The question here is what biaxial strain in the plane normal to [111] brings the energy above the undeformed crystal of CsPbBr3 (cubic perovskite) to 3.0 meV/atom, to within 0.2 meV/atom. Calculations with PBEsol in the unnamed code answer it. For this check, the available settings are -2.5, -2, -1.5, -1 and -0.5 %, so the answer has to come from one of those.

The first calculation, at -1.5 %, gives 1.1 meV/atom. The value so far is too low. Since the energy rises as the crystal is deformed further, the next run goes to -2.5 %, which gives 3.1 meV/atom. Close enough to the target of 3.0 meV/atom. Done after two runs.